We look for the biaxial strain in the (11-20) plane that brings the minimum optical phonon frequency of WSi2 (P6_222) to 158.78 cm⁻¹, with a tolerance of 0.70 cm⁻¹. The calculations use PBEsol as implemented in VASP 6.6.1. The calculations are limited to a fixed set of settings, namely -2, -1, 0, +1 and +2 %.

Our first run is at 0 % and gives 154.88 cm⁻¹.

This is too low, and a single run does not show which way to go, so a second run follows at +2 %. It gives 142.50 cm⁻¹.

A linear estimate from the last two results puts the target near −0.6 %. We therefore run at −1 %, the closest available setting, and obtain 156.96 cm⁻¹.

Going the right way, but not yet far enough, we take the next run at −2 % and obtain 158.72 cm⁻¹.

With the result inside the tolerance around the target of 158.78 cm⁻¹, the search is complete.